Tuning the maximum zone-centre phonon frequency without LO shift of Sc2Ge2Te5 (P-3m1) by biaxial strain in the (0001) plane

Goal: a maximum zone-centre phonon frequency without LO shift of 213 cm⁻¹ for Sc2Ge2Te5 (P-3m1), within 1 cm⁻¹, set by biaxial strain in the (0001) plane. All runs are rVV10 calculations in the unnamed code. The available settings are limited to -2.4, -1.2, 0, +1.2 and +2.4 %. No other values can be run.

A first calculation at 0 % yields 227 cm⁻¹. Above target, direction unknown. Next run at +1.2 %: 220 cm⁻¹. A linear estimate from the last two runs puts the target at about +2.4 %. The run at +2.4 %, the closest setting, gives 213 cm⁻¹. The result lies within the tolerance, and no further runs are needed.